A target Young's modulus among crystals that contain indium

Target: a Young's modulus of 287.72 GPa, within 10.00 GPa. Candidates: 13 crystals that contain indium. Each is calculated in turn with PET-OMat-S+D3(BJ), using UPET. Table: mean nearest-neighbour distance for each candidate, from earlier calculations.

| candidate | mean nearest-neighbour distance (Å) |
|---|---|
| Sc3In2N5 (R-3m) | 2.27 |
| In4SbAsP2 (Pm) | 2.60 |
| Hf2InPt2Sb (I-42d) | 2.72 |
| YInTe2Cl2 (Pc) | 2.68 |
| Al3In3Sb2As3P (P31m) | 2.51 |
| InAlSb2 (P3m1) | 2.71 |
| GaInSe2 (P-6m2) | 2.56 |
| Y3Sc2InN6 (P2/m) | 2.32 |
| AlGaInP3 (Cm) | 2.39 |
| InAs (zinc blende) | 2.65 |
| GaIn2Sb3 (Cmc2_1) | 2.72 |
| AlGa2In2P5 (R3m) | 2.40 |
| AlGaIn2Te4 (P3m1) | 2.70 |

Earlier results for crystals that contain indium show that those with a larger mean nearest-neighbour distance mostly have a lower Young's modulus. This guides the choice.

In4SbAsP2 is calculated first and gives 64.71 GPa.

The value falls short of the target, so the choice moves to a smaller mean nearest-neighbour distance. Sc3In2N5 (2.27 Å) gives 285.07 GPa.

This crystal meets the target 287.72 GPa, and the search ends.